The question is which pressure gives Y2O3 (P-3m1) a minimum direct gap of 4.64 eV, within 0.02 eV. Runs at several settings with PBE in VASP 6.6.1 answer it. For reference, the available settings are 0, 2.5, 5 and 10 GPa, and no others.

The search starts at 0 GPa, with a result of 4.41 eV. Since the first run already used the outermost setting and fell short, only one side of the range is left to try. With 5 GPa, the value comes out at 4.63 eV. The result meets the target within the tolerance, which ends the search after two runs.